# Target density of LaBrCl2 (Pm) and the corresponding strain along [100] under uniaxial stress

For LaBrCl2 (Pm), the strain along [100] under uniaxial stress that brings the density to 4.40 g/cm³ within 0.01 g/cm³ was sought through calculations with PBEsol in VASP 6.6.1. No settings other than -3, -1.5, 0, +1.5 and +3 % can be used in the calculations.

At -3 %, the first calculation yielded 4.50 g/cm³.

Because stretching a crystal usually lowers its density, a value that is too high indicates on which side the next setting should lie. Accordingly, -1.5 % was tried, with a result of 4.47 g/cm³.

By a linear estimate, the target is reached at about +2.0 %. The run at the nearest setting, +1.5 %, yielded 4.40 g/cm³.

With this, the target was reached to within the tolerance after three runs in total.